### Pressure as a means to set the volume per atom of Zr2HfSnS8 (I-4)

At which pressure does the volume per atom of Zr2HfSnS8 (I-4) come to 20.570 Å³, within 0.040 Å³? This is answered with PET-MAD-S 1.6 in UPET 0.3.1. The calculations cover only the settings 0, 1, 2 and 4 GPa.

The search starts at 0 GPa. This gives 21.000 Å³. The result so far is too high. Since pressure lowers the volume per atom, the next setting is 2 GPa. It gives 20.579 Å³. That is within the tolerance, so no further run is needed.